**Adjustment of strain along [001] under uniaxial stress to reach a set volume per atom for Ga2Au (antifluorite)**

This search determined the strain along [001] under uniaxial stress at which the volume per atom of Ga2Au (antifluorite) equalled 18.897 Å³ within 0.004 Å³, using PBEsol in GPAW 26.7.0. At no setting other than -2.4, -1.2, 0, +1.2 and +2.4 % was a run possible.

Starting at +1.2 %, the calculation returned 18.936 Å³.

The result up to this point was too high. Because stretching a crystal usually gives it more volume, the setting was changed to 0 %. This gave 18.919 Å³.

The straight line through the two most recent results crossed the target near -1.6 %. At -1.2 %, the nearest available setting, the result was 18.895 Å³.

With this value inside the tolerance, the search was complete after three runs.